In this section, 10 sheets that contain hafnium were searched for one with a work function of 5.84 eV to within 0.05 eV. The runs were made one after another with PBE+D3(BJ) in VASP.

For each candidate, the mean nearest-neighbour distance was available from previous calculations, as the table shows.

```
candidate	form	mean nearest-neighbour distance (Å)
HfTiSe2S2	single layer	2.496
HfTe3	2 layers	2.888
ZrHfTeSe3	2 layers	2.700
ZrHfSe6	2 layers	2.574
Hf2TiTe3Se3	single layer	2.681
HfTaTe2S2	2 layers	2.599
Hf2TiSe6	2 layers	2.606
HfTiTe10	2 layers	2.862
HfMoS4	single layer	2.448
HfTe2	4 layers	2.872
```

Previous results had indicated that, among sheets that contain hafnium, a larger mean nearest-neighbour distance usually meant a smaller work function, and candidates were chosen with this in view.

Starting with HfTe3, the calculation gave 4.65 eV. Since the result was too low, the search moved to ZrHfSe6, a crystal with a smaller mean nearest-neighbour distance of 2.574 Å. Its value was 5.18 eV. As the value was below the target, HfMoS4 was calculated next, having a smaller mean nearest-neighbour distance, 2.448 Å. It gave 6.14 eV. By a linear estimate through the last two results, the target lay at a mean nearest-neighbour distance of about 2.487 Å. Of those not yet calculated, HfTiSe2S2, at 2.496 Å, came closest. It gave 5.37 eV. At this stage the search was ended, having found no crystal that met the requirement. The guiding rule, applied to the results so far, called for a mean nearest-neighbour distance between 2.448 Å and 2.496 Å. The untried candidates were examined and none lay within those bounds. HfMoS4 had given the nearest result, with 6.14 eV.